### Matching the density of BN (wurtzite) to a target through the strain along [0001] under uniaxial stress

We searched for the strain along [0001] under uniaxial stress that brings the density of BN (wurtzite) to 3.420 g/cm³ within 0.009 g/cm³, using r2SCAN in the unnamed code. No setting other than -3, -1.5, 0, +1.5 and +3 % can be run.

At 0 %, the starting value is 3.493 g/cm³. With the value too high and given that stretching a crystal usually lowers its density, the search continues at +3 %: 3.402 g/cm³. As the target falls between the results for 0 % and +3 %, the run at +1.5 % is next, with 3.447 g/cm³. Neither +1.5 % nor +3 %, which are neighbours among the available settings, gives a result within tolerance, although 3.420 g/cm³ lies between the two. The nearest result is 3.402 g/cm³, from +3 %. Interpolating linearly gives about +2.4 %.